To find the biaxial strain in the (001) plane that brings the minimum direct gap of Zn4Si2GeSnN8 (P1) to 2.10 eV (within 0.01 eV), I ran a series of PBE calculations with VASP. The choice is limited to -3, -2, -1 and 0 %, so any answer has to be one of those.

The first run, at -1 %, gives 2.04 eV. Too low, but a single run doesn't show the trend. A second run at -3 % gives 2.16 eV.

A straight line through the last two runs reaches the target at about -2.0 %. The nearest available setting is -2 %, which gives 2.10 eV. That is within the tolerance, so the search stops here.